# A target effective hole mass among crystals that contain sulfur

Among 10 crystals that contain sulfur, which one has an effective hole mass of 0.63 mₑ, within 0.01 mₑ? We calculate the effective hole mass one candidate at a time with PBE+D3 in PySCF 2.15.1. The starting point is a set of structures relaxed with PBE+D3(BJ), a different method from the one behind these results. Each candidate's minimum direct gap is already known from earlier calculations, and the table below lists them:

```
candidate         minimum direct gap (eV)
SnS2 (CdI2 type)                     1.55
In2SeS (P-3m1)                       0.52
In2SeS (P6_3mc)                      0.53
Ga4Te3S (P3m1)                       0.49
GaInS2 (P-6m2)                       0.97
Ga4SeS3 (P3m1)                       1.32
GaInS2 (Pm)                          0.98
Bi3SbS6 (R3m)                        0.45
In4Se3S (Cm)                         0.40
HgSnS3 (R-3)                         0.61
```

Earlier results for crystals that contain sulfur show that a larger minimum direct gap mostly goes with a larger effective hole mass, and we use that to pick the next candidate. First up is In2SeS (P6_3mc), which gives 0.19 mₑ. Since that is too low, SnS2, with a larger minimum direct gap of 1.55 eV, is next. Result: 0.63 mₑ. So this is the crystal we were looking for.